## Determination of the pressure that yields a prescribed density in Si3SnC2 (P3m1)

For Si3SnC2 (P3m1), the pressure giving a density of 4.50 g/cm³ within 0.02 g/cm³ is searched for, using rev-vdW-DF2 as implemented in VASP 6.6.1. The settings considered here are restricted to 0, 2, 4 and 6 GPa.

The search is begun at 0 GPa, where 4.12 g/cm³ is found.

It is known that pressure raises the density. With the current value too low, the calculation was therefore repeated at 4 GPa, which yielded 4.40 g/cm³.

From a straight line through the two most recent results, the target is expected at about 5.4 GPa. The run is made at 6 GPa, the nearest available setting, and gives 4.51 g/cm³.

With this value, the target of 4.50 g/cm³ is met within the tolerance, so the search was ended after three runs.